The question addressed here is at which strain along [001] under uniaxial stress the density of Ge3SnO8 (P2) reaches 6.492 g/cm³, within 0.005 g/cm³. It is answered by r2SCAN calculations in VASP. Runs can be performed at -2, -1, 0, +1 and +2 % and at no other settings.

At 0 %, the first calculation yields 6.517 g/cm³. The current value is too high. It is known that stretching a crystal usually lowers its density. The search therefore moves to +2 %, which yields 6.466 g/cm³. The straight line through the two most recent results meets the target at roughly +1.0 %. At +1 %, the nearest setting that can be used, the calculation gives 6.492 g/cm³. The target, 6.492 g/cm³, is thus reached within the tolerance after three runs.